Screening crystals of four elements for a target Debye temperature

Calculations with VASP at the PBEsol level were carried out candidate by candidate to find which of 15 crystals of four elements has a Debye temperature of 457.38 K within 20.00 K.

For each candidate, the table below gives the mean nearest-neighbour distance obtained in earlier calculations.

| candidate | structure | mean nearest-neighbour distance (Å) |
|---|---|---|
| LuScP2O8 | I-4m2 | 1.657 |
| YSc2AlN4 | Cmmm | 2.196 |
| Al4GaInP6 | C222 | 2.378 |
| Cs2SnBrCl5 | I4mm | 2.743 |
| AlIn4As2P3 | R3m | 2.522 |
| Na2SrCdSb2 | Pmc2_1 | 3.071 |
| ScAlIn2N4 | R3m | 2.210 |
| LaScBr4Cl2 | Pm | 2.781 |
| ScGaCu2O4 | P-3m1 | 1.884 |
| MgCdHgSe3 | P3m1 | 2.610 |
| Sr2TaGaO6 | Fm-3m | 2.134 |
| Cd3HgSeS3 | P3m1 | 2.546 |
| Sr6Si2SO | C2/m | 2.696 |
| Ti2NbC2N | I4mm | 2.116 |
| Mg3ZnSi2O8 | P-3m1 | 1.774 |

Among crystals of four elements, a larger mean nearest-neighbour distance has mostly gone with a lower Debye temperature in earlier results, and the choice of candidates is guided by this.

The first candidate is Sr6Si2SO, with a calculated Debye temperature of 245.18 K.

With the result below the target, we turned to ScAlIn2N4, whose mean nearest-neighbour distance of 2.210 Å is smaller, and found 624.08 K.

On a linear estimate, the target should be met at a mean nearest-neighbour distance near 2.424 Å. Al4GaInP6, with a mean nearest-neighbour distance of 2.378 Å, is the nearest of the remaining crystals and gives 449.90 K.

The search therefore ends with this crystal, which is the one that was sought.